At what biaxial strain in the (11-20) plane does the volume per atom of ZnHgS2 (P3m1) reach 23.949 Å³, to within 0.040 Å³? This question is addressed here by calculations with PET-OMat-S in UPET. The set of settings at which calculations were possible is limited to -1, 0, +1 and +2 %.

The first calculation, at 0 %, gives 23.424 Å³. Given that the present result is too low, and given that stretching a crystal usually gives it more volume, the appropriate next setting is +1 %. It gives 23.673 Å³. A linear estimate from the last two runs places the target near +2.1 %. The closest setting that can be used is +2 %, and there the value is 23.931 Å³. The result is therefore within the tolerance, and the search concludes.